At which biaxial strain in the (10-10) plane does the strain normal to the plane of ZnCdSn2O6 (R3) come to 1.5 %, within 0.1 %? Runs with LDA in VASP 6.6.1 were made to find out. Only the settings -1.5, -0.75, +0.75 and +1.5 % were available for the runs.

At +1.5 %, the first run gave −1.3 %. The next setting, −0.75 %, was chosen on the side indicated by the fact that a crystal that is stretched in a plane usually gets thinner across it, as the value so far was too low. It gave 0.7 %. The last two runs, joined by a straight line, met the target near −1.65 %. The next run used −1.5 %, as near as was available, and gave 1.4 %. The result fell within the tolerance, and no further runs were needed.